Which biaxial strain in the (0001) plane gives GaSe (R3m) an in-plane stress of 2.04 GPa? A deviation of up to 0.20 GPa is accepted. The in-plane stress is calculated with PBE+D3 in GPAW 26.7.0. The choice of setting is limited to -2, -1, +1 and +2 %.

A first calculation at -1 % gives -1.10 GPa. Current value: too low. Because more stretching needs more tensile stress, we move to +1 %. Result: 1.03 GPa. A straight line through the last two results points to +1.9 %. The nearest setting we can use is +2 %. It gives 1.96 GPa. This is within the tolerance. The search ends.